### Target volume per atom of Al3GaO6 (R-3) by varying the biaxial strain in the (0001) plane

Using VASP and PBE, we sought the biaxial strain in the (0001) plane at which the volume per atom of Al3GaO6 (R-3) comes to 9.764 Å³, with a tolerance of 0.020 Å³. The possible settings are -1, 0, +1 and +2 %, and no others.

A first calculation at 0 % yields 9.599 Å³. With the value too low and given that stretching a crystal usually gives it more volume, the search continues at +1 %: 9.754 Å³. The target, 9.764 Å³, is met within tolerance, and the search ends.